We look for the pressure that gives In3SbAsN (P3m1) a density of 6.104 g/cm³, within 0.007 g/cm³. Each run is an r2SCAN calculation in the unnamed plane-wave code. You can run the calculation at 0, 0.5, 1 and 1.5 GPa, but at no other setting.

First we calculate at 0 GPa. This gives 5.959 g/cm³.

The value so far is too low. Since pressure raises the density, we move to 1 GPa. It gives 6.058 g/cm³.

We draw a straight line through the last two results. It meets the target at about 1.46 GPa. We run at 1.5 GPa, the closest setting we have, and get 6.106 g/cm³.

That meets the target of 6.104 g/cm³. No more runs are needed.